## Locating a specified net spin moment per atom among crystals that contain iron

This memo records a search among 11 crystals that contain iron for a net spin moment per atom of 0.31 μB within 0.05 μB, calculating one candidate at a time with PBE in VASP.

Candidate volumes per atom from earlier calculations are tabulated below.

```
candidate      structure  volume per atom (Å³)
La4MnFeRu2Si4      I-42m                  21.0
Mn2FeSnC          P4/mmm                  11.7
Fe2CoNi             P3m1                  11.4
FePtB               Fmmm                  11.1
Mg2CrFe           P4/mmm                  16.8
La2FeMoPb2         P-4m2                  26.6
FeNi2Sn7            Fmm2                  20.6
Ti5FeSn3        P6_3/mcm                  17.9
FeBC               P-6m2                   7.9
FeNi3O4            Pm-3m                   9.6
Sc3Fe2CoSn3        P-62m                  18.1
```

The choice of candidate follows a trend seen in earlier results for crystals that contain iron. There, a larger volume per atom mostly comes with a smaller net spin moment per atom.

1. Candidate 1: FeNi2Sn7. Result: 0.10 μB.
2. The last value is too low. Moving to a smaller volume per atom, the next candidate is Sc3Fe2CoSn3, with 18.1 Å³. It gives 0.33 μB.

The target of 0.31 μB is met by this crystal, and the search stops here.